Ir2SiGe (P2_1): reaching a set strain normal to the plane by adjusting biaxial strain in the (001) plane

I am looking for the biaxial strain in the (001) plane at which the strain normal to the plane of Ir2SiGe (P2_1) comes to -1.522 % (within 0.200 %), using PBE in GPAW 26.7.0. For this question I am limited to the settings -1.5, -0.75, +0.75 and +1.5 %, and I cannot place runs between them.

At +0.75 % I get -0.856 %.
The value so far was too high. Since a crystal that is stretched in a plane usually gets thinner across it, I moved to +1.5 %, on the side this points to, and obtained -1.657 %.
This result lies within the tolerance, and I ended the search at this point.
An interpolation between the runs places the setting for exactly -1.522 % near +1.374 %.